Runs with rSCAN in GPAW 26.7.0 determine at which pressure the Fermi velocity of Ag (fcc) equals 14.981 ×10⁵ m/s, within 0.020 ×10⁵ m/s. The available runs cover 0, 3, 6 and 9 GPa and no other settings.

At 0 GPa, the first calculation yields 14.718 ×10⁵ m/s.

An extreme setting gives the first value, and that value is too low. The search therefore continues on the one remaining side with 6 GPa, which returns 14.988 ×10⁵ m/s.

The target of 14.981 ×10⁵ m/s is met within the tolerance, so no further run is needed.

To reach exactly 14.981 ×10⁵ m/s, interpolation between the runs suggests a setting of about 5.84 GPa.